Target: a maximum zone-centre phonon frequency without LO shift of 288.15 cm⁻¹, within 30.00 cm⁻¹. Candidates: 12 crystals of four elements. Method: PET-OMat-S+D3(BJ) in UPET, one calculation at a time. The table lists the volume per atom of each candidate. The values come from earlier calculations.

| candidate | volume per atom (Å³) |
|---|---|
| TaNbV2O10 (Pm) | 12.626 |
| ZrSiGeN4 (Cm) | 11.012 |
| TaNb2AsO10 (P-4) | 13.489 |
| CsZnPS4 (I-4) | 29.338 |
| YSc2Al3N6 (Cm) | 10.477 |
| Y2Sc2InN5 (R3m) | 12.754 |
| Zn2Hg3Te4Se (Cm) | 30.977 |
| ScSb3Te3Se3 (R3m) | 28.195 |
| AlInCu2O4 (R-3m) | 11.863 |
| InBi2SbTe6 (Pm) | 32.065 |
| ZnPbNCl (P3m1) | 22.448 |
| In4BSb3As2 (Cm) | 28.403 |

For crystals of four elements, a larger volume per atom mostly goes with a lower maximum zone-centre phonon frequency without LO shift. We use this to pick the next candidate. First candidate: In4BSb3As2, giving 552.08 cm⁻¹. The result is above the target. So the next pick is Zn2Hg3Te4Se, with a larger volume per atom of 30.977 Å³. It gives 185.71 cm⁻¹. By a linear estimate the target lies at a volume per atom near 30.257 Å³. Among those left, CsZnPS4 is closest (29.338 Å³). Its result: 490.59 cm⁻¹. Summary of the search. Expected range of the volume per atom: 29.338 Å³ to 30.977 Å³. Untried candidates in that range: none. Closest result: Zn2Hg3Te4Se, with 185.71 cm⁻¹. The search ends without finding the wanted crystal.